Find the pressure that brings the lattice parameter a of Zn3Sb2 (Pn-3m) to 6.1618 Å within 0.0100 Å. Calculations use PBEsol in VASP 6.6.1. Restrict the search to 0, 1.5, 3 and 4.5 GPa, since these are the only settings at which runs can be carried out.

At 0 GPa the result is 6.2472 Å. The current result is too high. Given that pressure usually shortens the lattice parameters, 3 GPa is the sensible next choice, and it yields 6.1423 Å. With the target between the values at 0 GPa and 3 GPa, we take 1.5 GPa and find 6.1910 Å. Between the neighbouring settings 1.5 GPa and 3 GPa the result passes 6.1618 Å, but neither comes within the tolerance. The best available is 3 GPa, giving 6.1423 Å. Drawing a straight line between the two results, the target would be reached at about 2.4 GPa.